# Finding the share of Si replaced by Sn that gives Si3Ge3N8 (C2) a chosen band gap

The question here is at which share of Si replaced by Sn the band gap of Si3Ge3N8 (C2) reaches 2.777 eV, to within 0.100 eV. We answer it with PBE calculations in VASP 6.6.1. Only a fixed set of settings is available for the runs, namely 0, 33.3, 66.7 and 100 %.

Our first calculation is at 100 %. The result is 0.373 eV. We started at the edge of the range of settings. That result was too low, which left only the settings on one side as candidates. Of these, 66.7 % came next, with a result of 1.082 eV. The last step went the right way, but not far enough, so we go further, to 33.3 %. This gives 1.782 eV. Since the last step helped but did not reach the target, we take 0 %, further along, and get 2.738 eV. That is close enough to the target of 2.777 eV, and no further runs were needed. In total the search took four runs.